Among 11 crystals of space group P-3m1 that contain nitrogen, one is sought whose volume per atom equals 13.4 Å³ to within 0.2 Å³. Candidates are calculated one by one with PBE in VASP 6.6.1.

The table gives the known mean atomic mass for every candidate.

```
candidate	mean atomic mass (u)
Mg2Ge3N	46.8
ZnSi2N	33.9
ScGa2N3	37.7
Ru2Si2N	54.5
ZnSn2N2	66.2
GeSn2N2	67.6
Ta5N	153.1
Si5N3	22.8
Zn2SiN	43.2
Zr2ZnN2	55.2
CrAl5N6	22.6
```

Among crystals of space group P-3m1 that contain nitrogen, a higher mean atomic mass has mostly gone with a larger volume per atom in earlier results. The choice of candidates follows this.

GeSn2N2 is calculated first and gives a volume per atom of 17.2 Å³. Since the value is too high, the search moves to a lower mean atomic mass. CrAl5N6, with 22.6 u, gives 8.4 Å³. A straight line through the last two results puts the target at a mean atomic mass of about 48.2 u. Of the remaining candidates, Mg2Ge3N is nearest, with 46.8 u. It gives 16.9 Å³. By a linear estimate from the last two results, the target corresponds to a mean atomic mass near 36.8 u. ScGa2N3, with 37.7 u, is the closest remaining candidate and gives 12.7 Å³. A linear estimate places the target at a mean atomic mass of about 39.2 u. Among those not yet calculated, Zn2SiN comes closest with 43.2 u. It yields 13.4 Å³. This is the crystal sought. The search ends after five runs.